The task is to find which of 10 films with (110) faces that contain silicon has an ionisation energy of 4.5 eV, within 0.1 eV. The ionisation energy is calculated for one candidate at a time with PBEsol in GPAW 26.7.0. The crystal structures were relaxed beforehand with PBE. From previous calculations, the following values of the band gap are known for the candidates.

| candidate | crystal structure | film | band gap (eV) |
|---|---|---|---|
| CdSiAs2(110) | I-42d | 8.5 Å | 0.822 |
| SiSn(110) | zinc blende | 8.6 Å, H-capped | 1.102 |
| LiSi2N3(110) | Cmc2_1 | 13.8 Å | 3.697 |
| Si(110) | Ia-3 | 9.4 Å, H-capped | 0.483 |
| SiS2(110) | I-42d | 6.0 Å | 2.229 |
| SiC(110) | zinc blende | 9.2 Å, H-capped | 1.911 |
| HfSiO4(110) | I4_1/amd | 11.7 Å | 4.447 |
| Y2Si2O7(110) | C2/m | 16.3 Å | 4.211 |
| In2Si2O7(110) | C2/m | 15.7 Å | 2.147 |
| SiO2(110) | C222_1 | 4.4 Å | 5.424 |

Earlier results for films with (110) faces that contain silicon show that those with a larger band gap mostly have a higher ionisation energy. This trend guides the choice of candidates here. For LiSi2N3(110), the first candidate, the calculation gave 5.6 eV. As the value is too high, the search moved to a smaller band gap, choosing SiS2(110) (2.229 eV). The calculation gave 6.7 eV. Against expectation, SiS2(110) gave a result further from the target. The band gap does not account for everything, and the search goes on. As the value is too high, the search moved to a smaller band gap, choosing Si(110) (0.483 eV). The calculation gave 4.5 eV. This identifies the crystal in question, and no further candidates were examined.